**Finding a crystal with the wanted effective electron mass among crystals of space group R3m**

Which of these 12 crystals of space group R3m reaches an effective electron mass of 0.739 mₑ, within 0.020 mₑ? We find out by running r2SCAN in VASP on one candidate after another.

For reference, these are the minimum direct gaps of the candidates from earlier calculations.

| candidate | minimum direct gap (eV) |
|---|---|
| Hf4NiPt3Ge4 | 1.51 |
| HgPb3Te4 | 0.85 |
| AlBAsN | 1.05 |
| KGeAsO | 1.08 |
| AlGaIn3P5 | 1.20 |
| AlInCdO4 | 1.61 |
| ZnHg2PbSe4 | 0.41 |
| Zn2Cd3Se2S3 | 1.20 |
| SrPH | 2.03 |
| Si6SnC7 | 2.70 |
| RbBrO3 | 4.27 |
| Mg2Zn2CdO5 | 1.04 |

Earlier results for crystals of space group R3m show that those with a larger minimum direct gap mostly have a larger effective electron mass. We use this to guide the choice.

First up is AlGaIn3P5, with an effective electron mass of 0.134 mₑ. Since the result is below the target, we pick Si6SnC7, with a larger minimum direct gap of 2.70 eV. Result: 0.394 mₑ. That is too low, so next we take a crystal with a larger minimum direct gap: RbBrO3, whose minimum direct gap is 4.27 eV. It gives 0.744 mₑ. Close enough to 0.739 mₑ. This crystal is the one we were after.